**Tuning the mean nearest-neighbour distance of ZrHf2O6 (P-3m1) by pressure**

The question is which pressure brings the mean nearest-neighbour distance of ZrHf2O6 (P-3m1) to 2.154 Å, within 0.002 Å. It is answered with r2SCAN in VASP 6.6.1. Values are available at 0, 5, 10 and 15 GPa. Other settings have no entries.

The search begins at 0 GPa, with a result of 2.178 Å. The value so far is too high. Since pressure usually brings the atoms closer together, the next run uses 10 GPa. It gives 2.154 Å. The target is met within the tolerance. The search ends after two runs.